Selecting a crystal by density among crystals of space group P4/mmm that contain arsenic

Of 12 crystals of space group P4/mmm that contain arsenic, one with a density of 7.6 g/cm³, within 0.2 g/cm³, is sought. Each candidate is calculated in turn with LDA in VASP.

Known in advance, the mean atomic mass of every candidate:

| candidate | mean atomic mass (u) |
|---|---|
| Sc2AsP | 49 |
| Al5Sb4As | 70 |
| In5Sb4As | 114 |
| Li5TiAs2N | 27 |
| CsSn4As3 | 104 |
| CsCd4As3 | 101 |
| Mg4As2Se | 47 |
| Mg2PbAsBr3 | 81 |
| Ga5Sb4As | 91 |
| CsHg4As3 | 145 |
| InPb2AsO6 | 70 |
| Zr2AsN | 68 |

Earlier results for crystals of space group P4/mmm that contain arsenic show that those with a higher mean atomic mass mostly have a higher density. This guides the choice among the candidates. First candidate: Zr2AsN, with a density of 7.1 g/cm³. Too low. Next candidate, higher in mean atomic mass: Al5Sb4As (70 u), with 5.6 g/cm³. Against the rule of thumb, Al5Sb4As moved the result away from the target. Mean atomic mass alone does not decide, and the search goes on. Since the last result is too low, the next candidate has a higher mean atomic mass: CsSn4As3, at 104 u, giving 5.7 g/cm³. Below the target, so the choice moves to a higher mean atomic mass. CsHg4As3 (145 u) gives 9.4 g/cm³. The last two results, joined by a straight line, place the target near a mean atomic mass of 125 u. In5Sb4As, with 114 u, comes nearest and gives 7.7 g/cm³. This meets the target of 7.6 g/cm³, so the search ends with this crystal.